Exercise: search 9 crystals of the CsCl type for a density of 14.501 g/cm³. The tolerance is 0.300 g/cm³. We calculate one candidate at a time with revPBE in Quantum ESPRESSO. The table below gives the known mean atomic mass of every candidate.

\begin{tabular}{lr}
\hline
candidate & mean atomic mass (u) \\
\hline
AlNi & 42.8 \\
TaRu & 141.0 \\
YMg & 56.6 \\
NbRu & 97.0 \\
MgAu & 110.6 \\
TaMo & 138.4 \\
BeNi & 33.9 \\
AlRu & 64.0 \\
TiRu & 74.5 \\
\hline
\end{tabular}

Earlier results give us a guide for crystals of the CsCl type. The mean atomic mass and the density mostly rise together in them. So a higher mean atomic mass points to a higher density.

First we take MgAu. Its density is 9.939 g/cm³. We are below the target. We therefore move to a higher mean atomic mass. The candidate TaRu has 141.0 u and gives 14.485 g/cm³. The value matches the target within the tolerance. This crystal is the one sought, found after two runs.